The search is for a crystal among 13 crystals that contain silicon whose effective electron mass is 0.24 mₑ within 0.02 mₑ. Calculations with SCAN in GPAW 26.7.0 are done for one candidate at a time. Geometries were taken from a previous relaxation with PBEsol. The following table lists the previously calculated band gap of each candidate.

| candidate | band gap (eV) |
|---|---|
| ZnSiN2 (R3m) | 1.084 |
| Si2GeSnO8 (P-1) | 3.162 |
| TiSiO4 (Cmmm) | 1.547 |
| BaSi2PbO6 (Amm2) | 3.337 |
| Si3GeO8 (C2) | 5.452 |
| Si2SnO6 (C2) | 3.979 |
| SnSiO4 (Cmmm) | 2.864 |
| SnSiO4 (P2_1/c) | 2.809 |
| LiSi2N3 (Cmc2_1) | 5.744 |
| YInSi2O7 (C2) | 4.289 |
| Y2Si2O7 (C2/m) | 5.452 |
| SiO2 (P6_222) | 6.186 |
| SiGeO4 (P2_1/c) | 3.651 |

Among crystals that contain silicon, band gap and effective electron mass mostly rise together according to earlier results. This trend was used to pick the next candidate. Starting with SiGeO4, a value of 0.37 mₑ is found. Too high a value is obtained, so the search moves to a smaller band gap. SnSiO4 (P2_1/c), at 2.809 eV, gives 0.31 mₑ. A straight line through the last two results puts the target at a band gap of about 1.827 eV. Of the remaining candidates, TiSiO4 comes nearest (1.547 eV), and it gives 0.90 mₑ. The result for TiSiO4 moved away from the target, against the rule of thumb, so band gap is evidently not all that matters. The search is continued. To bring the result down, ZnSiN2 was tried, having a smaller band gap of 1.084 eV. It gives 0.25 mₑ. This is therefore the crystal that was being looked for, with the target of 0.24 mₑ met within tolerance.